I looked for a crystal among 13 crystals of three elements whose maximum atomic spin moment is 1.8 μB to within 0.2 μB, computing one at a time with PBE+U in VASP. The volume per atom of every candidate is already known from previous calculations:

```
candidate   structure  volume per atom (Å³)
EuCu2Sb2       P4/nmm                  22.7
V2AgF7           C2/c                  14.3
CsEuCl3          Pnma                  36.4
CrPbO4         P2_1/c                  15.5
Eu2NiHg10      I4/mmm                  26.6
KNi2F6           C2/c                  14.8
Na10EuCd12      I-43m                  31.2
Rb2EuIn7         Cmcm                  32.3
Gd3Ga7Cu4        C2/m                  18.0
Gd2BeGe3         Fmmm                  19.8
V2NiO6            P-1                  11.4
Eu12Co6Pb        Im-3                  30.6
InCoF4         P2_1/c                  14.3
```

For crystals of three elements, previous calculations show volume per atom and maximum atomic spin moment mostly rising together: a larger volume per atom, a larger maximum atomic spin moment. The choice follows from that.

Gd2BeGe3 goes first and gives a maximum atomic spin moment of 6.9 μB.

Since the value is too high, the next candidate is V2NiO6, whose volume per atom is smaller (11.4 Å³). Result: 1.8 μB.

This crystal fits, so the search stops.